The aim was to find, among 14 crystals that contain titanium, one whose shear modulus is 40 GPa to within 5 GPa, calculating candidates one after another with PET-OMat-S in UPET 0.3.1. For each candidate the formation energy is already known from earlier calculations:

```
candidate            formation energy (eV/atom)
HfTiCr2N4 (P2/m)                          -1.12
TiInN2 (P4/mmm)                           -0.46
ZrHf6TiN8 (Fm-3m)                         -1.80
TiCoCuRu (P4mm)                           -0.14
Ti2AlCo2Ir (Amm2)                         -0.51
Ti2TaCo8Mo (P3m1)                         -0.20
Ti2NiIrSi2 (P2_1/m)                       -0.90
TiCo6Si3Pb3 (P3m1)                         0.06
TiAlPdAs (Pmn2_1)                         -0.51
TiNb5C5 (Cm)                              -0.65
ZrTi2MoC4 (C2/m)                          -0.66
TiSn3Se2S6 (C2)                           -0.54
Ti3Co4Rh (R-3m)                           -0.39
Hf4Ti3C3N4 (I4mm)                         -1.43
```

In earlier results for crystals that contain titanium, the shear modulus was mostly lower where the formation energy was higher. The search uses this as a guide. Starting with Ti3Co4Rh, we obtain 50 GPa. This is too high, so we turned to a crystal with a higher formation energy: Ti2TaCo8Mo, whose formation energy is -0.20 eV/atom, gives 87 GPa. The result for Ti2TaCo8Mo moved away from the target, against the rule of thumb, so the formation energy is clearly not all that counts. We continued the search nonetheless. Since the result is too high, we chose TiCo6Si3Pb3, whose formation energy is higher at 0.06 eV/atom, and obtained 38 GPa. This lies within the tolerance around the target of 40 GPa, so this crystal is the one sought, found after three runs.